For In4TeSeS2 (P3m1), which biaxial strain in the (0001) plane gives a mean nearest-neighbour distance of 2.6620 Å within 0.0010 Å? Calculations with MACE-MPA-0+D3(BJ) in MACE decide. The admissible settings are 0, +1, +2 and +3 %, and no others.

The first run is at 0 % and gives 2.6437 Å.
The value is too low. Given that stretching a crystal usually moves its atoms apart, the appropriate next setting is +1 %. The run with +1 % gives 2.6527 Å.
The linear estimate is about +2.0 %, and the nearest setting available is +2 %. It gives 2.6621 Å.
This is within the tolerance, and the search ends.